# Effect of biaxial strain in the (0001) plane on the band gap of In2O3 (R-3c)

At which biaxial strain in the (0001) plane does the band gap of In2O3 (R-3c) reach 0.627 eV, within 0.020 eV? Calculations with PBEsol in FLEUR answer this question. Geometries come from an earlier relaxation with PBE. Runs are restricted to -2, -1, 0, +1 and +2 %, and no intermediate settings can be computed.

The search begins at 0 %, which gives 0.850 eV.

Too high so far. A single run cannot show the direction, so the next run is at +2 %, which gives 0.630 eV. The target of 0.627 eV is met within the tolerance, and no further runs are needed.